This entry records the search for the number of layers at which the ionisation energy of SnO (P4/nmm) reaches 4.56 eV, within 0.04 eV. Each run is a rev-vdW-DF2 calculation performed in VASP 6.6.1. Calculations are available only at the following settings: 1, 2, 3 and 4 layers.

Starting at 1 layer, the value obtained is 5.60 eV. At the extreme setting used first, the value was too high. This leaves only the settings on one side to be tried. The run at 2 layers gives 4.77 eV. The change went the right way but fell short of the target. The setting is therefore moved further, to 4 layers, where the result is 4.45 eV. With the target enclosed by the runs at 2 layers and 4 layers, the following calculation is made at the intermediate setting 3 layers, giving 4.54 eV. The deviation from the target is within the tolerance, and the search stops here.